The target is a mean nearest-neighbour distance of 2.5704 Å for Ni3Sn4 (C2/m), within 0.0005 Å. We calculate with PBEsol in VASP to locate the biaxial strain in the (001) plane that gives it. Runs are available at -0.5, 0, +0.5 and +1 % and at no other setting.

At +0.5 %, the first calculation yields 2.5735 Å. It is known that stretching a crystal usually moves its atoms apart. As the present result is too high, the search continues with 0 % and finds 2.5704 Å. This falls inside the tolerance, and no further run is needed.